In this example we ask at which pressure the lattice parameter c of ZnPbTeS (P4/mmm) reaches 6.156 Å, within 0.004 Å. We answer the question with calculations using r2SCAN in VASP. The available settings are limited to 0, 0.5, 1 and 1.5 GPa, and the answer must be sought among these.

To begin with, we try 0 GPa, and the result is 6.241 Å. Our result is too high, and we use what is known to decide the next step. As pressure usually shortens the lattice parameters, the appropriate setting is 1 GPa. With it we obtain 6.184 Å. Assuming a straight line through the two most recent points, we expect the target at about 1.49 GPa. The run at 1.5 GPa, the nearest available setting, gives 6.158 Å. This lies within the tolerance, and we stop the search at this point.